The aim is to find which of 8 films with (110) faces has an electron affinity of 2.53 eV, within 0.07 eV, calculating one candidate at a time with vdW-DF-C09 in SIESTA 5.4.2. Before these calculations, all structures were relaxed with PBEsol.

Earlier calculations already provide band gap for all candidates, summarised in this table.

| candidate | crystal structure | film | band gap (eV) |
|---|---|---|---|
| ScAuSn(110) | half-Heusler | 4.5 Å | 0.408 |
| Rb3I2Br(110) | P4/mmm | 9.1 Å | 3.467 |
| Sc3In2N5(110) | I4/mmm | 6.8 Å | 0.771 |
| Ga2PN(110) | – | 8 Å, N at the surface | 0.149 |
| RbInS2(110) | I-42d | 7.8 Å | 2.136 |
| Ga2AsP(110) | – | 8 Å, As at the surface | 0.978 |
| GaP(110) | – | 8 Å, P at the surface | 1.147 |
| ZrHfO4(110) | I4_1/a | 7.1 Å | 3.487 |

For films with (110) faces, earlier results indicate that electron affinity mostly falls where band gap is larger. The search uses this to pick candidates.

The search begins with Sc3In2N5(110), which gives 3.27 eV. Since the result is above the target, GaP(110) is chosen next for its larger band gap of 1.147 eV. Its result is 4.19 eV. Contrary to the rule of thumb, the value for GaP(110) lies further off, so band gap does not settle everything. The search goes on from here. Since the result is too high, Rb3I2Br(110) is chosen next for its larger band gap of 3.467 eV, and it gives 1.24 eV. Next, RbInS2(110) is chosen, since its band gap of 2.136 eV lies nearest to the 2.452 eV given by a straight line through the last two results. It gives 2.49 eV. This crystal is the one that was looked for, and the search ends here.